Our candidates are 14 point defects in crystals that contain germanium. The goal is a maximum gap near the Fermi level of 2.93 eV, within 0.10 eV. Each calculation uses HSE06 in the unnamed plane-wave code and covers one crystal. We already know the distance to the site's neighbours of each candidate from earlier calculations:

```
candidate	crystal structure	defect	mean distance to neighbours (Å)
CdGeP2	I-42d	Ta-doped, cell of 32 atoms	2.399
GeTe	R3m	Ru-doped, cell of 32 atoms	2.757
ZnGeAs2	I-42d	Pb-doped, cell of 40 atoms	2.663
Sc2Ge2O7	C2/m	P-doped, cell of 33 atoms	2.147
GeSe2	I-42d	S-doped, cell of 48 atoms	2.241
Si6Ge3Sn	Imm2	As-doped, cell of 30 atoms	2.457
ZnCu2GeS4	Pmn2_1	12.5% Ga	2.314
Cu2HgGeS4	Pmn2_1	Cd-doped, cell of 32 atoms	2.552
In2GeTe	I-42d	Sn-doped, cell of 32 atoms	2.764
GeO2	rutile	6.25% Se	1.984
MgGeO3	R-3	S-doped, cell of 40 atoms	2.253
Na2Ge3P3	C2/m	Mg-doped, cell of 32 atoms	3.316
CdGeAs2	I-42d	In-doped, cell of 40 atoms	2.668
GeS2	I-42d	Si-doped, cell of 48 atoms	2.135
```

We can lean on earlier results for point defects in crystals that contain germanium. In those, crystals with a larger distance to the site's neighbours mostly had a smaller maximum gap near the Fermi level. The choice follows this trend.

First up is Ta-doped CdGeP2, with a maximum gap near the Fermi level of 0.69 eV. That is too low. So next we pick a crystal with a smaller distance to the site's neighbours: GeO2 with 6.25% Se, at 1.984 Å. It gives 2.95 eV. This is the crystal we were looking for.